### Target mean nearest-neighbour distance for WS2 (single layer): a scan over biaxial strain in its plane

We seek the biaxial strain in its plane for which the mean nearest-neighbour distance of WS2 (single layer) equals 2.458 Å within 0.001 Å. The calculations are done with revPBE using SIESTA. Only the settings 0, +0.75, +1.5 and +3 % were available for the runs.

We begin at 0 %. The result is 2.435 Å. The result so far is too low. It is known that stretching a crystal usually moves its atoms apart. The next run therefore uses +0.75 %. It gives 2.440 Å. By a linear estimate, the target lies at roughly +3.45 %. The run is made at +3 %, the nearest available setting. It returns 2.457 Å. This is close enough to the target value of 2.458 Å. The search therefore ends.